At which pressure does the change in volume per atom of MgScSe2I (I-4m2) come to −3.231 %, within a tolerance of 0.400 %? This is established through calculations with r2SCAN using VASP. Calculations can be performed only at the following settings: 1.5, 3, 4.5 and 6 GPa.

An initial calculation at 4.5 GPa yields −8.581 %.

This value is too low, and a single run does not indicate in which direction to proceed. A second run is therefore made at 1.5 GPa, giving −3.288 %.

With this result the target of −3.231 % is met within the tolerance, and the search is complete.